At which biaxial strain in the (0001) plane the volume per atom of BiFeO3 (R3c) comes to 12.80 Å³, within 0.03 Å³, is settled here by calculations with MACE-MPA-0 in MACE. Only the settings -3, -2, -1 and 0 % were available for the runs.

Starting at 0 %, the calculation gives 13.13 Å³. It is known that stretching a crystal usually gives it more volume. With the present value too high, the next run therefore uses -1 %, which yields 12.96 Å³. Drawing a straight line through the last two results puts the target at about -1.9 %, so the next run is at -2 %, the nearest setting available. It gives 12.79 Å³. The tolerance is satisfied at this point, which concludes the search.